### Selecting by formation energy among crystals that contain titanium

I sought, among 13 crystals that contain titanium, a crystal with a formation energy of −0.713 eV/atom within 0.100 eV/atom. The formation energy was computed with MACE-MPA-0 in MACE 0.3.16, one candidate at a time. For each candidate I already have the volume per atom from previous calculations, which the following table lists.

\begin{tabular}{lrr}
\hline
candidate & structure & volume per atom (Å³) \\
\hline
Ba3ZrTiSnO9 & Amm2 & 14.39 \\
Sr3TiSnO7 & I4mm & 13.99 \\
HfTi3Si4 & P2\_1/m & 15.39 \\
Ti2C & Fd-3m & 13.29 \\
Ti2AlN & P6\_3/mmc & 13.19 \\
TiV3Co8Sn4 & Pm-3m & 13.57 \\
Ti5NiPb2B & Amm2 & 16.71 \\
Ti3VSi4Ge4 & Imm2 & 14.79 \\
TiAl3Ni2 & P-3m1 & 13.70 \\
Ti3V2Ge3 & P6\_3/mcm & 15.19 \\
Ti2TaNbO8 & C222 & 12.49 \\
Sr2TiRuO6 & P4/mbm & 12.41 \\
TiTaMo2 & Heusler & 16.52 \\
\hline
\end{tabular}

My choice is guided by earlier results for crystals that contain titanium, in which those with a larger volume per atom mostly also show a higher formation energy.

A first calculation, for TiTaMo2, gives −0.124 eV/atom. As the value is too high, I went on to HfTi3Si4, whose volume per atom of 15.39 Å³ is smaller. The calculation gives −0.766 eV/atom. This is the crystal I was looking for, so the search ends here, after two runs.